At which thickness of a film with (100) faces does the electron affinity of ZnAlNO (Pca2_1) come to 3.897 eV, within 0.005 eV? I tried to answer this with PBEsol calculations in the unnamed code. I could only run the calculations at 5.5, 8.2, 11 and 13.7 Å, so the answer has to come from those settings.

My first run, at 8.2 Å, gives 3.848 eV. The result is too low, and I do not yet know which way to turn. At 11 Å, I get 3.887 eV. I moved the right way but fell short, so next came 13.7 Å, which gives 3.900 eV. This is within the tolerance, so the search is over.